Using PBE in CP2K, the formation energy is calculated candidate by candidate until one of the 9 crystals of space group Fdd2 comes within 0.0400 eV/atom of -0.9768 eV/atom. For each candidate, the table gives the mean atomic mass, which is known beforehand.

<table>
<tr><th>candidate</th><th>mean atomic mass (u)</th></tr>
<tr><td>WSb2</td><td>142.5</td></tr>
<tr><td>TiWSn4</td><td>117.8</td></tr>
<tr><td>TaSiGe</td><td>93.9</td></tr>
<tr><td>TaNb3Sb4</td><td>118.3</td></tr>
<tr><td>Sr3P4</td><td>55.3</td></tr>
<tr><td>RbPH2O4</td><td>22.8</td></tr>
<tr><td>TaNb2P3</td><td>76.6</td></tr>
<tr><td>TiSiGe</td><td>49.5</td></tr>
<tr><td>HfSiGe</td><td>93.1</td></tr>
</table>

Among crystals of space group Fdd2, a higher mean atomic mass has mostly gone with a higher formation energy in earlier results, and the search uses this as a guide.

For TaNb3Sb4, the first candidate, the result is -0.0509 eV/atom. Too high. The search turns to Sr3P4, whose mean atomic mass of 55.3 u is lower, and finds -0.9800 eV/atom. This is the crystal that was looked for, so the search ends here.